Which strain along [100] under uniaxial stress gives Zr2InCo2 (P4/mbm) a transverse strain of 1.41 %, within 0.10 %? Runs with SevenNet-l3i5 in SevenNet 0.13.0 settle the question. Calculations are available only at the following settings: -3, -1.5, +1.5 and +3 %.

The run at +1.5 % comes first and gives −0.64 %.

It is known that a crystal that is stretched in one direction usually shrinks across it. As the value is too low, the search moves to −3 % and obtains 1.35 %.

The target of 1.41 % is thus met within the tolerance, and the search stops here.